## Crystals of four elements: search for a crystal with the required minimum direct gap

Which of 13 crystals of four elements has a minimum direct gap of 3.348 eV, within 0.100 eV? Candidates were calculated one at a time using PBEsol in GPAW.

Previously calculated formation energies of the candidates are listed below.

| candidate | structure | formation energy (eV/atom) |
|---|---|---|
| TaNb2PO10 | Pm | −2.435 |
| Zr2TiSiO8 | I-4 | −3.239 |
| LiAlCo4Se8 | F-43m | −0.491 |
| InAgAsCl | R3m | −0.294 |
| ZrTiPb2S6 | Amm2 | −0.960 |
| Sr2TiPbO6 | P4mm | −2.441 |
| Sr2ZrHfO6 | P4mm | −3.359 |
| Cs2NaLaCl6 | P4/mmm | −2.163 |
| ZrHfPb2O6 | P4/mmm | −2.508 |
| K2LiBiI6 | Fm-3m | −1.146 |
| La3Al3N2O6 | Cm | −2.573 |
| Sr2ScNbO6 | I4/m | −3.226 |
| BaSrZr2O6 | Cmmm | −3.365 |

Previous results for crystals of four elements had shown that a higher formation energy was mostly accompanied by a smaller minimum direct gap, and the next pick was based on this.

1. The search started with La3Al3N2O6, which gave 2.506 eV.
2. Since the value fell short of the target, Sr2ZrHfO6 was chosen for its lower formation energy of −3.359 eV/atom. The result was 3.706 eV.
3. A straight line through the last two results put the target at a formation energy of about −3.125 eV/atom. Of the remaining candidates, Sr2ScNbO6 came nearest (−3.226 eV/atom) and gave 3.090 eV.
4. The value was below the target. Zr2TiSiO8 followed, with a lower formation energy of −3.239 eV/atom, and yielded 3.440 eV.

The requirement was met, and no further crystals were examined.